# Search over thickness of a film with (001) faces for the wanted mean nearest-neighbour distance of GeO2 (P4_12_12)

We want the thickness of a film with (001) faces at which the mean nearest-neighbour distance of GeO2 (P4_12_12) comes to 1.717 Å, give or take 0.001 Å, and we are finding it with r2SCAN in VASP 6.6.1. For now, the set of settings we can run is limited to 5.4, 7.2, 9 and 10.8 Å.

Starting from 5.4 Å, we get 1.697 Å. A value that is too low from the very end of the range narrows things down to one side. Our next run therefore used 9 Å, and it returned 1.717 Å. This meets the target: 9 Å gives 1.717 Å, after two runs.